To find the strain along [100] under uniaxial stress that brings the mean nearest-neighbour distance of KCu4Se3 (P4/mmm) to 2.5924 Å (tolerance 0.0005 Å), we ran a series of MACE-MPA-0 calculations in MACE. Only the settings -1.2, 0, +1.2 and +2.4 % are accessible in the present set of runs.

At 0 %, the initial calculation yields 2.5886 Å.

At this stage the result was too low. It is known that stretching a crystal usually moves its atoms apart, so +2.4 % was chosen next, giving 2.5960 Å.

The linear estimate from the last two runs is about +1.2 %. Choosing the nearest setting, +1.2 %, gives 2.5921 Å.

No further settings were tried, as this value falls within the tolerance. The search thus required three runs.